To locate the biaxial strain in the (001) plane giving a mean nearest-neighbour distance of 2.0179 Å (within 0.0010 Å) for PbTiO3 (P4mm), a series of MACE-MPA-0+D3(BJ) calculations was run in MACE 0.3.16. The grid of settings comprised 0, +0.8, +1.6 and +2.4 % only.

The first run, at +2.4 %, gave 2.0312 Å. Because stretching a crystal usually moves its atoms apart, and the result up to that point was too high, +0.8 % was chosen next. It gave 2.0176 Å. This was within the tolerance, and the search ended. Between the runs, interpolation gave about +0.835 % as the setting for exactly 2.0179 Å.